Among 12 crystals of space group I-4 that contain oxygen, which one has a band gap equal to 0.9 eV, to within 0.1 eV? We answer this by calculating the band gap of candidates in turn, using r2SCAN+rVV10 in VASP 6.6.1. The crystal structures had been relaxed beforehand with PBEsol.

The known mean atomic masses of the candidates are these.

| candidate | mean atomic mass (u) |
|---|---|
| Hf2SiGeO8 | 49 |
| BaSrZrTiO6 | 46 |
| SiGeSn2O8 | 39 |
| BaCaTiSnO6 | 44 |
| Al2AsPO8 | 24 |
| BaTiSnPbO6 | 61 |
| LiGeBO4 | 22 |
| BaSrTiSnO6 | 49 |
| KAuRe2O8 | 61 |
| CuAuRe2O8 | 63 |
| ZrHfTi2O8 | 41 |
| YV2InO8 | 36 |

We are guided by earlier results for crystals of space group I-4 that contain oxygen: within this group, a higher mean atomic mass mostly goes with a smaller band gap.

Take YV2InO8 first. Its calculated band gap is 2.4 eV.

To bring the value down, we move to Hf2SiGeO8, whose mean atomic mass of 49 u is higher. Its result is 5.1 eV.

Against expectation, Hf2SiGeO8 moves us away from the target, so the mean atomic mass alone cannot guide the choice. We go on. Since the value is too high, we choose CuAuRe2O8, with a higher mean atomic mass of 63 u, and obtain 0.9 eV.

This is the crystal we were looking for, so the search ends here.